## Finding a target density among crystals of two elements

This search goes through 15 crystals of two elements until one reaches a density of 4.0 g/cm³ within 0.5 g/cm³. Calculations use PET-OMAD-S in UPET 0.3.1, one candidate at a time. The candidates and their known mean atomic masses are listed here.

```json
[
  {"candidate": "SiC7", "structure": "P-43m", "mean atomic mass (u)": 14.02},
  {"candidate": "GaSb", "structure": "wurtzite", "mean atomic mass (u)": 95.74},
  {"candidate": "Zr3Au", "structure": "Pm-3n", "mean atomic mass (u)": 117.66},
  {"candidate": "PdIr", "structure": "P4/mmm", "mean atomic mass (u)": 149.32},
  {"candidate": "Nb2O5", "structure": "Pbam", "mean atomic mass (u)": 37.97},
  {"candidate": "AlIn", "structure": "P4/mmm", "mean atomic mass (u)": 70.90},
  {"candidate": "ZnAl", "structure": "WC type", "mean atomic mass (u)": 46.18},
  {"candidate": "Zn2Cd", "structure": "P6/mmm", "mean atomic mass (u)": 81.06},
  {"candidate": "PdPt", "structure": "P4/nmm", "mean atomic mass (u)": 150.75},
  {"candidate": "AuRh", "structure": "P4/mmm", "mean atomic mass (u)": 149.94},
  {"candidate": "VAs", "structure": "NiAs type", "mean atomic mass (u)": 62.93},
  {"candidate": "HfO2", "structure": "P6_422", "mean atomic mass (u)": 70.16},
  {"candidate": "NbB2", "structure": "P6/mmm", "mean atomic mass (u)": 38.18},
  {"candidate": "BN", "structure": "NiAs type", "mean atomic mass (u)": 12.41},
  {"candidate": "RhSn2", "structure": "fluorite", "mean atomic mass (u)": 113.44}
]
```

Earlier results for crystals of two elements show that those with a higher mean atomic mass mostly have a higher density. This guides the choice of the next candidate. The search begins with PdPt, whose density is 17.0 g/cm³. Too high. The next candidate, BN, has a lower mean atomic mass of 12.41 u and gives 3.9 g/cm³. It is the crystal that was looked for, found after two runs.